### Searching crystals of space group I4_1/amd for a wanted band gap

We search 14 crystals of space group I4_1/amd for one whose band gap equals 2.198 eV within 0.200 eV. Each candidate in turn gets a calculation with PBE in SIESTA. For each candidate, the mean nearest-neighbour distance is already known from earlier calculations:

| candidate | mean nearest-neighbour distance (Å) |
|---|---|
| CaWO4 | 1.897 |
| CaMoO4 | 1.888 |
| ZnCr2O4 | 1.992 |
| HfO2 | 2.073 |
| LiNiO2 | 1.927 |
| ScPO4 | 1.666 |
| In | 3.117 |
| CaCrO4 | 1.788 |
| Pb | 3.265 |
| YInN2 | 2.347 |
| NaLuO2 | 2.261 |
| YPO4 | 1.694 |
| ZrPbO4 | 2.119 |
| YGaN2 | 2.081 |

Earlier results for crystals of space group I4_1/amd show that those with a larger mean nearest-neighbour distance mostly have a smaller band gap, and this guides the choice of the next candidate.

A first calculation for YPO4 yields 5.727 eV. A larger mean nearest-neighbour distance should bring the value down, so we try YInN2 (2.347 Å) and find 1.010 eV. Joining the last two results by a straight line, we expect the target at a mean nearest-neighbour distance of about 2.183 Å. ZrPbO4, at 2.119 Å, lies nearest and gives 0.655 eV. The value for ZrPbO4 moves the wrong way. Clearly the mean nearest-neighbour distance is not all that counts. Since the value is too low, we choose CaCrO4, with a smaller mean nearest-neighbour distance of 1.788 Å. The calculation gives 2.251 eV. This crystal is therefore the one the search looks for.